The question addressed is which of 12 crystals that contain phosphorus has a band gap of 1.42 eV, within 0.06 eV. The band gap is calculated one candidate at a time with PBE+D4 in CP2K 2026.2. Values of mean nearest-neighbour distance from earlier calculations are given below for each candidate.

```
candidate           mean nearest-neighbour distance (Å)
GaIn2As2P (I-4m2)                                 2.526
Al2Ga2AsP3 (Pmm2)                                 2.370
AlGa2As2P (I-4m2)                                 2.412
Ga3SbPN (Imm2)                                    2.251
Al4Sb2AsP (Pm)                                    2.466
Mg2PCl (P-6m2)                                    2.608
Ga2SbP (P-4m2)                                    2.465
Al2GaInAsP3 (Pmm2)                                2.393
AlGa4As3P2 (R3m)                                  2.395
AlGa7As7P (Cm)                                    2.433
AlPO4 (P6_3mc)                                    1.565
NaAg2PS4 (I-42m)                                  2.280
```

Among crystals that contain phosphorus, a larger mean nearest-neighbour distance has mostly been found together with a smaller band gap in earlier results. The choice of the next candidate is guided by this.

A first calculation was made for NaAg2PS4, giving 1.50 eV.

The last result lies above the target, which points to a crystal with a larger mean nearest-neighbour distance. Al2Ga2AsP3, at 2.370 Å, produces 1.39 eV.

Since this crystal meets the target, it is taken as the result of the search, which required two runs.